Which of 9 gallium vacancies has a defect formation energy of 1.93 eV, within 0.20 eV? The defect formation energy is calculated with PET-OMat-S in UPET 0.3.1, one candidate at a time.

Earlier calculations give the maximum shift of a host atom of each candidate:

| candidate | crystal structure | defect | max. shift of a host atom (Å) |
|---|---|---|---|
| ScGaN2 | P3m1 | Ga vacancy, cell of 35 atoms | 0.390 |
| Al2Ga4SbP5 | Cm | Ga vacancy (site 2 of 4), cell of 23 atoms | 0.176 |
| Al4Ga2P3N3 | P3m1 | Ga vacancy (3-fold site), cell of 47 atoms | 0.327 |
| AlGa3In2N6 | Cm | Ga vacancy (site 3 of 3), cell of 23 atoms | 0.260 |
| GaAl3N4 | P-43m | Ga vacancy, cell of 31 atoms | 0.151 |
| Al2Ga2Sb3As | R3m | Ga vacancy (next to 4 Sb), cell of 31 atoms | 0.403 |
| Ga7Te10 | R32 | Ga vacancy (site 3 of 3), cell of 33 atoms | 1.335 |
| Ga3InP4 | R3m | Ga vacancy (site 3 of 3), cell of 31 atoms | 0.223 |
| Ga2InAsP2 | Imm2 | Ga vacancy, cell of 29 atoms | 0.370 |

The choice of the next candidate follows a trend from earlier results for gallium vacancies: where the maximum shift of a host atom is larger, the defect formation energy is mostly lower.

The first candidate is the Ga vacancy in Al4Ga2P3N3. Its defect formation energy comes out as 4.51 eV. This is too high, so the next candidate has a larger maximum shift of a host atom: the Ga vacancy in Al2Ga2Sb3As, with 0.403 Å. It gives 2.04 eV. This crystal is the one sought, and the search stops after two runs.